Goal: among 15 crystals of two elements, find one with a density of 5.220 g/cm³ within 0.500 g/cm³. Each candidate is calculated in turn with PBEsol using VASP 6.6.1. Listed below: the known mean atomic mass of all candidates.

| candidate | structure | mean atomic mass (u) |
|---|---|---|
| ScS | NiAs type | 38.51 |
| Ag2Bi | R-3m | 141.57 |
| SrSi2 | CdI2 type | 47.93 |
| NiAg | Cmmm | 83.28 |
| Cu2Sb | P4/nmm | 82.95 |
| TiW | Cmmm | 115.85 |
| MnAu4 | C2/m | 168.56 |
| LiC | zinc blende | 9.48 |
| Al4Co | I4/m | 33.37 |
| SnO2 | P3_221 | 50.24 |
| Co7Ir | P-6m2 | 75.59 |
| PdF3 | R-3c | 40.85 |
| Na2Li | I4/mcm | 17.64 |
| Fe2Pt | I4/mmm | 102.26 |
| InCu | WC type | 89.18 |

Earlier results for crystals of two elements show that those with a higher mean atomic mass mostly have a higher density. This guides the choice.

With Cu2Sb as the starting point, the result is 8.716 g/cm³.

That is too high, so a crystal with a lower mean atomic mass is next: SnO2, whose mean atomic mass is 50.24 u. It gives 5.071 g/cm³.

This crystal is the one sought, matching 5.220 g/cm³. The search ends after two runs.